### Finding the pressure that gives Sn (bcc) the wanted lattice parameter a

Let's find which pressure brings the lattice parameter a of Sn (bcc) to 3.69 Å, within 0.01 Å. The calculations use PBEsol in GPAW 26.7.0. Runs exist for 0, 1.5, 3 and 4.5 GPa. Those are the only settings we can pick from.

Our first setting is 0 GPa, and it gives 3.73 Å.

The value so far is too high. We know that pressure usually shortens the lattice parameters, so the next setting should lie on the side that corrects this. That points to 1.5 GPa, which gives 3.69 Å.

With 3.69 Å at 1.5 GPa, the target is met, after two runs altogether.